At which biaxial strain in the (100) plane does the volume per atom of Ca2Pd2Ge (Fdd2) reach 21.72 Å³, within 0.01 Å³? CHGNet 0.3.0 calculations in the chgnet package answer this. Calculations are available only at -0.5, 0, +0.5 and +1 %.

A first calculation at 0 % yields 21.77 Å³.

The last result is too high. As stretching a crystal usually gives it more volume, the next candidate is −0.5 %, whose run gives 21.71 Å³. This value is close enough to 21.72 Å³, so no further runs are needed. Total: two runs.